Target: a maximum atomic spin moment of 3.081 μB for MnFeNi6 (P4/mmm), within 0.005 μB. Setting: biaxial strain in the (110) plane. Method: PBEsol in VASP. Runs can be done only at -2.25, -1.5, -0.75 and 0 %, and at no other settings.

We start at 0 %, which gives 3.182 μB.

Run one used an extreme setting, and its value was too high. That leaves settings on one side only, and −0.75 % comes next, giving 3.151 μB.

A straight line through the last two runs reaches the target at about −2.44 %. The nearest available setting is −2.25 %, which gives 3.083 μB.

This is close enough to 3.081 μB, and the search ends.